## The formation energy of crystals of space group R3: a targeted search

This protocol describes a search through 11 crystals of space group R3 for a formation energy of -2.25 eV/atom, within 0.10 eV/atom. The candidates are calculated one by one with SIESTA 5.4.2 at the vdW-DF-cx level.

For each candidate, the volume per atom is known from previous calculations, as listed here.

```
candidate   volume per atom (Å³)
Li2ZrWO6                    10.9
Sc2GaInS6                   20.7
Li2BiSbO6                   12.3
LaYScAlO6                   12.4
Sc2GaInSe6                  24.1
TiAl3O6                      9.2
GaIn3Se6                    25.3
TiIn3O6                     12.6
InCuSn2O6                   12.7
GaAsP2S6                    22.0
ScAl2InO6                   10.5
```

Previous results for crystals of space group R3 suggest a rule we can use here: a larger volume per atom mostly comes with a higher formation energy. We pick candidates accordingly.

We start with GaAsP2S6 and obtain a formation energy of -0.38 eV/atom. The result is above the target. We therefore choose a candidate with a smaller volume per atom, namely Li2ZrWO6 (10.9 Å³), and obtain -2.76 eV/atom. A straight line through the two latest points gives a volume per atom of about 13.3 Å³. The nearest candidate left is InCuSn2O6 (12.7 Å³), which gives -1.44 eV/atom. A straight line through the last two results puts the target at a volume per atom of about 11.6 Å³. Of the remaining candidates, Li2BiSbO6 (12.3 Å³) comes nearest. It gives -1.45 eV/atom. The search ends here without a match. The results so far and the rule that guided the search indicate that the wanted crystal should have a volume per atom between 10.9 Å³ and 12.3 Å³, but none of the untried candidates falls in that range. The closest result came from Li2ZrWO6, with -2.76 eV/atom. In all, four runs were made.